### Identifying a crystal with a chosen density among crystals that contain platinum

We search 11 crystals that contain platinum for one with a density of 16.840 g/cm³ to within 0.400 g/cm³, computing each candidate in turn with r2SCAN in the unnamed code. The mean atomic mass of each candidate is already known and listed below.

```
candidate           mean atomic mass (u)
TaAgPtRu (F-43m)                     146
Ta8Ni3Pt (P422)                      152
InPt5As (P4/mmm)                     166
Al4Ni3Pt (Cmmm)                       60
Be12Pt (I4/mmm)                       23
LaPt2B2C (I4/mmm)                     94
Nb3Pt3Si2GeSn (Pm)                   111
Pt3Sn (Cu3Au type)                   176
AgPtW2 (Pmm2)                        168
TiZnPt2 (Heusler)                    126
PtRu3 (Pmmm)                         125
```

Among crystals that contain platinum, previous calculations indicate that those with a higher mean atomic mass tend to have a higher density. The search uses this trend. For PtRu3, the first candidate, the density comes out as 14.834 g/cm³. The result falls short of the target. We turn to TaAgPtRu, whose mean atomic mass is higher at 146 u, and obtain 15.444 g/cm³. This is too low, so a crystal with a higher mean atomic mass follows: InPt5As, with 166 u. It gives 16.843 g/cm³. No further candidates need to be examined, since this crystal meets the tolerance.